I want to know at which share of Mg replaced by Cd the mean nearest-neighbour distance of Mg2Ge (antifluorite) reaches 2.755 Å, within 0.003 Å. I answer this with r2SCAN calculations in the unnamed plane-wave code. The available runs cover 0, 25, 50, 75 and 100 % and nothing in between.

I start at 25 % and get 2.771 Å. Since the result is too high and one point gives no direction, I add a run at 50 %. It gives 2.778 Å. The value moved the wrong way, so the next run is at 0 %, on the opposite side: 2.757 Å. That is close enough, so no further runs were needed.